### Finding the share of Si replaced by As that gives Si5Ge3 (Pm) a desired lattice parameter b

This section seeks the share of Si replaced by As at which Si5Ge3 (Pm) attains a lattice parameter b of 3.9365 Å, to within 0.0020 Å, using PET-OMat-S as implemented in UPET. Calculations are available only at 0, 5, 10 and 20 %, so the answer can be given only in terms of these settings.

A first calculation at 20 % gives a value of 3.9791 Å.

The opening run used a setting at the limit of the range, and its value turned out to be too high. This left only one side of the range open, so the search moved on to 5 %, where the value was 3.9441 Å.

A linear estimate based on the last two runs puts the target near 1.7 %. Since the closest setting available is 0 %, the run is made there, with a result of 3.9360 Å.

With this value inside the tolerance, the search is complete, having taken three runs in total.